### How the biaxial strain in the (0001) plane sets the density of Hf4SeS7 (P3m1)

Our target is a density of 6.21 g/cm³ for Hf4SeS7 (P3m1), within 0.01 g/cm³, and the setting to vary is the biaxial strain in the (0001) plane. Each run is an r2SCAN+rVV10 calculation in VASP. The calculations can only be run at a fixed set of settings, however: -2.25, -1.5, -0.75 and 0 %.

The opening run is made at -2.25 % and returns 6.43 g/cm³.

At this point the value is too high. It is well established that stretching a crystal usually lowers its density, so -1.5 % is the sensible next step. It gives 6.36 g/cm³.

The linear estimate from the two latest runs is about +0.11 %. Running at 0 %, the nearest possible setting, gives 6.21 g/cm³.

The result is within the tolerance, so the search finishes after three runs.